A target elastic constant C33 among crystals of three elements

Which of 12 crystals of three elements has an elastic constant C33 of 108.2 GPa, within 10.0 GPa? Candidates are calculated one at a time with PET-MAD-S 1.6 in UPET 0.3.1.

Volumes per atom for each candidate, from earlier calculations:

| candidate | structure | volume per atom (Å³) |
|---|---|---|
| GaInS3 | R3c | 20.2 |
| Sn2SN | P4/mmm | 19.1 |
| HfV3N4 | R-3m | 9.4 |
| Na3Li3As2 | P3m1 | 20.7 |
| Zn6As3P | R-3m | 19.5 |
| CdZnS2 | P-4m2 | 22.3 |
| Ga7Sb6As | R3m | 28.0 |
| GaB2P3 | I-4m2 | 14.2 |
| Zr3NbB8 | P6/mmm | 10.0 |
| Pt5SnPb | P4/mmm | 18.2 |
| In4Sb3As | P-4m2 | 33.2 |
| TaV2N3 | R32 | 9.4 |

Earlier results for crystals of three elements show that those with a larger volume per atom mostly have a lower elastic constant C33. This guides the choice among the candidates. Starting with Sn2SN, the result is 149.2 GPa. Above target, so the next pick is Na3Li3As2, whose volume per atom, 20.7 Å³, is larger. Result: 71.7 GPa. The linear estimate from the last two results is a volume per atom of about 19.9 Å³. Of the crystals left, GaInS3, at 20.2 Å³, is nearest, and it gives 115.1 GPa. Close enough to 108.2 GPa. This crystal is the one, found after three runs.